## Search over biaxial strain in its plane for a wanted mean nearest-neighbour distance of InBiTeSe2 (single layer)

For InBiTeSe2 (single layer), the biaxial strain in its plane was sought at which the mean nearest-neighbour distance equals 2.836 Å, within 0.001 Å. The answer was obtained from PBEsol calculations in Quantum ESPRESSO. Runs can only be carried out at the following settings: -1, -0.5, 0, +0.5 and +1 %.

The first run, at 0 %, gave 2.831 Å.
The run so far gave a value that is too low, and stretching a crystal usually moves its atoms apart. This points towards +1 %, which was run next and gave 2.840 Å.
By a linear estimate through the last two runs, about +0.56 % would be needed. At +0.5 %, the nearest setting available, 2.836 Å was obtained.
The tolerance is met by this value, so the search was concluded.